For TiMoH (Cm), we ask which strain along [001] under uniaxial stress gives a mean nearest-neighbour distance of 1.8348 Å, with a tolerance of 0.0010 Å, and answer it with PBEsol runs in GPAW. Runs can be performed at -3, -2, -1 and 0 %, but not at any intermediate setting.

We start at 0 %, which gives 1.8554 Å.

Given that stretching a crystal usually moves its atoms apart, we step from a result that is too high to -2 %. There we find 1.8438 Å.

By a linear estimate the target lies near -3.6 %. The nearest setting we can use is -3 %, which gives 1.8341 Å.

That result meets the target of 1.8348 Å within the tolerance, and we stop after three runs.